A Young's modulus of 30 GPa, within 2 GPa, was sought among 13 crystals that contain barium by calculating one candidate at a time with PET-OMAD-S in UPET.

The following table gives the mean nearest-neighbour distance of the candidates, taken from earlier calculations.

| candidate | mean nearest-neighbour distance (Å) |
|---|---|
| Ba4TeSe3 (Pm-3m) | 3.34 |
| BaGe2 (CdI2 type) | 2.82 |
| BaSrSi4 (I-4m2) | 2.63 |
| BaSrLi2P2 (Imm2) | 2.76 |
| Ba2Mg4Bi3As (Cm) | 2.95 |
| BaLiAs (P-6m2) | 2.87 |
| BaLiSb (P6_3/mmc) | 3.08 |
| BaWMoPbO8 (I-4) | 1.93 |
| BaMgSi (P4/nmm) | 3.00 |
| BaPb (Cmcm) | 3.37 |
| Ba2Cu2SbP (P-6m2) | 2.78 |
| BaSrMo2O8 (I-4) | 1.92 |
| Ba4ICl7 (Pm) | 3.12 |

The selection was guided by earlier results for crystals that contain barium, in which a larger mean nearest-neighbour distance is mostly accompanied by a lower Young's modulus. A value of 51 GPa was obtained for the first candidate, BaLiAs. Too high a result led to the choice of a crystal with a larger mean nearest-neighbour distance, namely Ba4TeSe3 (3.34 Å), which yielded 49 GPa. A crystal with a larger mean nearest-neighbour distance was needed after this high value, and BaPb, at 3.37 Å, was calculated, giving 29 GPa. This crystal was therefore identified as the one sought, after three runs.